Calculations with PBE in PySCF 2.15.1 are used to find which of 14 crystals that contain antimony reaches an effective hole mass of 0.100 mₑ, within 0.007 mₑ. We go through the candidates one by one. The crystal structures were relaxed beforehand with PBEsol, a different method from the one used for these values.

For every candidate, the band gap is already known from earlier calculations. Here they are.

| candidate | band gap (eV) |
|---|---|
| B2SbAs (R3m) | 0.7 |
| Li3Sb (Fm-3m) | 0.7 |
| LiSbSe2 (P3m1) | 0.3 |
| InAlSb2 (P3m1) | 0.4 |
| AlBSbP (P3m1) | 0.7 |
| Al6Sb5As (P31m) | 0.9 |
| Al3SbAs2 (Cmc2_1) | 1.5 |
| AlIn3B2Sb3P3 (P31m) | 0.6 |
| Al6SbAs5 (P31m) | 1.4 |
| Al6Sb3As2P (Cm) | 0.4 |
| Al2SbAs (Pmn2_1) | 0.9 |
| Al6SbAs2P3 (C2) | 1.0 |
| Al2In3BSb3P3 (P31m) | 0.4 |
| Al3SbAsP (P3m1) | 0.6 |

We can make use of earlier results for crystals that contain antimony. In those, the band gap and the effective hole mass mostly rise together, so a larger band gap points to a larger effective hole mass.

We start the search with Al6SbAs2P3 and obtain 0.279 mₑ.

Too high. To bring the value down, we move to a smaller band gap. The next candidate is InAlSb2 with 0.4 eV, and it gives 0.098 mₑ.

This is within the tolerance of the target, so this crystal is the one we were looking for.